Goal: find the share of In replaced by Al at which the volume per atom of InN (wurtzite) reaches 15.48 Å³, within 0.30 Å³. Calculated with PBEsol in VASP. Settings are limited to 0, 25, 50, 75 and 100 %. Other values cannot be run.

Initial setting 50 %. Got 12.80 Å³.

Too low. Probe at 25 % to find the direction. It gives 14.12 Å³.

Still short of target. Pushed on to 0 %. Result is 15.50 Å³.

The result is within the tolerance. The search is finished after three runs.

Between the runs, 15.48 Å³ is reached at about 0.4 % by interpolation.